# Matching a wanted mean nearest-neighbour distance in Mg2GeSnO6 (Cm) by changing the biaxial strain in the (100) plane

The question is at which biaxial strain in the (100) plane the mean nearest-neighbour distance of Mg2GeSnO6 (Cm) reaches 1.8618 Å, within 0.0004 Å. I answer it with rigid-ion Morse calculations in LAMMPS 22 Jul 2025. The available runs cover -1.5, -1, -0.5 and 0 %, with nothing in between.

My first run is at 0 %. It gives 1.8701 Å.

So far the value comes out too high. I choose -0.5 % next because stretching a crystal usually moves its atoms apart, and it gives 1.8671 Å.

From the last two runs, a linear estimate gives about -1.38 %. The nearest available setting is -1.5 %, and there I get 1.8616 Å.

It falls within the tolerance, which ends the search after three runs.